# Selecting from films that contain oxygen by electron affinity

Which of 11 films that contain oxygen has an electron affinity of 3.754 eV, within 0.100 eV? We calculate the electron affinity with PBE in Quantum ESPRESSO 7.5, one candidate at a time.

The band gap of each candidate is known from earlier calculations and appears below.

```
candidate	crystal structure	film	band gap (eV)
LiGaO2(110)	P4/mmm	4.2 Å	1.2
SnO2(110)	–	7 Å, Sn at the surface	1.5
LuAlO3(11-20)	R3c	10.5 Å	3.8
NbBiO4(010)	P2/c	5.7 Å	2.9
ZrTiO4(010)	P2_12_12	7.7 Å	2.6
TiO2(110)	I4_1/amd	6.7 Å	2.2
La2LuYO6(010)	Cm	7.6 Å	2.8
HfTiO4(100)	P2_1	9.9 Å	2.4
SnSiO4(100)	Pmn2_1	7.5 Å	0.5
YTaO4(100)	P2_1	5.2 Å	3.0
ScInO3(0001)	R-3	9.7 Å	2.8
```

Among films that contain oxygen, earlier results show that a larger band gap mostly goes with a smaller electron affinity. This guides the choice. The first candidate is SnO2(110), with an electron affinity of 5.280 eV. The result exceeds the target. We move to a larger band gap and pick ZrTiO4(010) (2.6 eV), which gives 3.784 eV. The result matches the target of 3.754 eV within the tolerance. This is the crystal the search looks for.